Calculations with LDA, performed in VASP 6.6.1, are used to find the strain along [001] under uniaxial stress that brings the mean nearest-neighbour distance of Mg2GaAgTe4 (I-42m) to 2.6710 Å within 0.0004 Å. Runs can be carried out at 0, +1.5, +3 and +4.5 % and at no other settings.

The initial run is performed at 0 % and gives 2.6620 Å. It is known that stretching a crystal usually moves its atoms apart. With the value so far too low, +3 % was therefore calculated next, giving 2.6675 Å. Assuming a linear dependence between the last two points, the target would be reached at about +4.9 %. At +4.5 %, the nearest setting available, 2.6710 Å is obtained. This is within the tolerance of the target, 2.6710 Å, and the search was ended after three runs.